Calculations with optB88-vdW in VASP are used to find, among 13 crystals of two elements, a crystal with a longitudinal speed of sound of 4.713 km/s, within 0.100 km/s. The candidates are treated one at a time.

The following table lists the known mean atomic mass of each candidate.

| candidate | structure | mean atomic mass (u) |
|---|---|---|
| YSn3 | Cu3Au type | 111 |
| AlNi | P4/mmm | 43 |
| Li2Se | antifluorite | 31 |
| Ta3In | P4/mmm | 164 |
| SnO2 | rutile | 50 |
| MgAu | CsCl type | 111 |
| Al2Co | antifluorite | 38 |
| ScCu | CsCl type | 54 |
| ScN | rock salt | 29 |
| GeTe | NiAs type | 100 |
| CuAu3 | Cu3Au type | 164 |
| SiGe | wurtzite | 50 |
| HfB | rock salt | 95 |

The choice of candidates draws on earlier results for crystals of two elements, which indicate that a higher mean atomic mass mostly goes together with a lower longitudinal speed of sound.

The calculation for CuAu3, taken first, gives 3.291 km/s. To raise the result, a candidate with a lower mean atomic mass is selected, namely MgAu (111 u). It yields 3.516 km/s. This value is too low, so a crystal with a lower mean atomic mass is considered next: HfB, whose mean atomic mass is 95 u. It gives 5.147 km/s. The straight line defined by the last two results reaches the target at a mean atomic mass of approximately 99 u. The next calculation is therefore made for GeTe, whose mean atomic mass of 100 u is closest, and gives 3.817 km/s. The guiding rule, applied to the results gathered so far, confines the mean atomic mass of the wanted crystal to the range from 95 u to 100 u. No candidate that remains untried lies in that range, and the search accordingly concludes after four runs. Of the crystals examined, HfB came closest, with 5.147 km/s.